# Locating a target surface energy among films with (11-20) faces

Which of 13 films with (11-20) faces reaches a surface energy of 2.1 J/m², within 0.1 J/m²? Each candidate is calculated in turn with SevenNet-0 in SevenNet 0.13.0. For each candidate the mean nearest-neighbour distance is known from earlier calculations and appears in the following table.

```
candidate	crystal structure	film	mean nearest-neighbour distance (Å)
CsGeBr3(11-20)	R3m	4.0 Å	2.778
TaNbC2(11-20)	P-6m2	9.1 Å	2.182
Al2InBSb4(11-20)	R3m	8.4 Å	2.528
AlBiO3(11-20)	R-3	10.1 Å	1.934
ScZnInO4(11-20)	R3m	6.8 Å	1.999
ScAuGe(11-20)	P6_3mc	6.5 Å	2.662
In2AsN(11-20)	R3m	5.8 Å	2.280
Zn2TeSe(11-20)	P3m1	6.3 Å	2.481
Zn2BeSe2S(11-20)	P3m1	9.5 Å	2.274
TiTaCN(11-20)	R3m	4.6 Å	2.104
BN(11-20)	wurtzite	5.1 Å	1.475
NiPdSi4(11-20)	R-3m	7.9 Å	2.322
TaN(11-20)	WC type	5.9 Å	2.115
```

In films with (11-20) faces, as earlier results show, the surface energy mostly falls as the mean nearest-neighbour distance rises, being lower where the mean nearest-neighbour distance is larger, and the choice follows this.

The first candidate is ScZnInO4(11-20), with a surface energy of 1.0 J/m². Since the result is too low, BN(11-20) is taken next, with its smaller mean nearest-neighbour distance of 1.475 Å. It gives 2.1 J/m². With this value inside the tolerance, the search is complete after two runs.